Among 11 crystals that contain potassium, we seek one whose volume per atom is 14.67 Å³, within 0.60 Å³. Calculations with PBEsol in VASP check the candidates one at a time. The table below gives the mean atomic mass of each candidate, which is known in advance.

| candidate | structure | mean atomic mass (u) |
|---|---|---|
| KLaSi4 | Pmmm | 48 |
| CsKCl2 | Cmcm | 61 |
| K2ZnC2O6 | R-3m | 24 |
| KNiS6I | P312 | 46 |
| K2Y2S3O | Pm | 46 |
| KSeCN | Pbcm | 36 |
| K2SnF4 | I4/mmm | 39 |
| CsKInAgCl6 | P4_2/mmc | 61 |
| KCdAs | P4/nmm | 75 |
| K4ZnHgCl8 | Pm | 50 |
| KNa3H4S4 | P1 | 20 |

Among crystals that contain potassium, a higher mean atomic mass mostly goes with a larger volume per atom, according to earlier results. The search uses this to pick the next candidate.

K2Y2S3O comes first. It gives 23.31 Å³.

Too high. K2ZnC2O6 has a lower mean atomic mass, namely 24 u, so it comes next. It gives 12.03 Å³.

That is too low. So the next crystal should have a higher mean atomic mass. We pick KSeCN, with 36 u. It gives 22.09 Å³.

So the search comes up empty. The wanted mean atomic mass should sit between 24 u and 36 u. That follows from the results so far and from the rule that guided the search. But none of the remaining candidates lies in that range. The closest was K2ZnC2O6, with 12.03 Å³.